To find a maximum zone-centre phonon frequency without LO shift of 157.0 cm⁻¹ within 10.0 cm⁻¹ among 11 crystals of space group C2/m, we calculated the candidates one at a time with PBE+D3(BJ) in VASP. The table below lists the volume per atom of each candidate, as found in earlier calculations.

```
candidate	volume per atom (Å³)
AgAsBr4	28.0
CdHgI4	35.9
CdHgBr4	29.5
AsPS3	19.5
LiAsBr4	26.2
ZrSnSe4	25.2
BiI3	42.6
P2S3	18.7
CdHgCl4	25.5
Bi2Sb2Te5Se	31.7
ZrHf4S10	21.6
```

Among crystals of space group C2/m, a larger volume per atom has mostly gone with a lower maximum zone-centre phonon frequency without LO shift in earlier results, and the search uses that as a guide.

The search begins with CdHgCl4, at 217.8 cm⁻¹. That is too high, so next comes a crystal with a larger volume per atom: CdHgBr4, at 29.5 Å³. It gives 151.2 cm⁻¹. So this is the crystal we were looking for.